Finding the strain along [0001] under uniaxial stress at which NbMoN2 (P-3m1) reaches a chosen Fermi velocity

Here I looked for the strain along [0001] under uniaxial stress that gives NbMoN2 (P-3m1) a Fermi velocity of 5.89 ×10⁵ m/s, allowing a deviation of 0.01 ×10⁵ m/s. All runs used revTPSS in VASP 6.6.1. The crystal structures themselves had been relaxed beforehand with a different method, PBE. Since the calculations can only be done at -3, -2, -1 and 0 %, the question really comes down to which of these settings gets closest.

At 0 %, the starting point, the result is 5.91 ×10⁵ m/s.

Starting at an extreme setting has a useful consequence here: the value was too high, so every remaining candidate lies on the same side. The next run used -1 % and returned 5.89 ×10⁵ m/s.

Since this is within the tolerance, the search is finished, with two runs in total.